For CdS (zinc blende), the biaxial strain in the (001) plane giving a minimum direct gap of 0.74 eV, with a tolerance of 0.02 eV, was searched for. The calculations were carried out at the LDA level using FLEUR MaX-R8.1. The geometries used were obtained from a preceding relaxation with PBEsol. The accessible settings are restricted to 0, +1.5, +3 and +4.5 %, and no runs are possible at any other value.

The first run, at 0 %, gave 0.86 eV.

A value above the target was obtained in the first run, which used a setting at one end of the range. The search is therefore continued on the one remaining side, with +3 %. The result is 0.69 eV.

The last two results, joined by a straight line, place the target at about +2.1 %. At +1.5 %, the nearest setting available, 0.77 eV was obtained.

Between +1.5 % and +3 %, which are neighbours among the available settings, the target of 0.74 eV is passed, but neither of their results falls within the tolerance. The result closest to the target is that of +1.5 %, with 0.77 eV. By a straight line between the two results, the target would be reached at about +2.1 %.